Worked solution: matching the minimum direct gap of K2Te (antifluorite) by choice of biaxial strain in the (001) plane

I want the biaxial strain in the (001) plane at which K2Te (antifluorite) has a minimum direct gap of 2.31 eV, to within 0.01 eV. To find it, I run PBEsol calculations in Elk. I can only carry out calculations at -2, -1, 0, +1 and +2 % and at no other setting.

The first run, at 0 %, gives 2.26 eV. Too low. I need a second run to see which way to move, and at +1 % I obtain 2.21 eV. A straight line through the last two runs reaches the target at about -1.0 %. The nearest available setting is -1 %, which gives 2.28 eV. The straight line through the last two runs crosses the target at about -1.9 %. I therefore calculate at -2 %, the nearest setting, which yields 2.30 eV. With this I have met the target of 2.31 eV after four runs.

For reference, here are all the runs described above, in the order they were carried out.

```
strain (%),minimum direct gap (eV)
0,2.26
1,2.21
-1,2.28
-2,2.30
```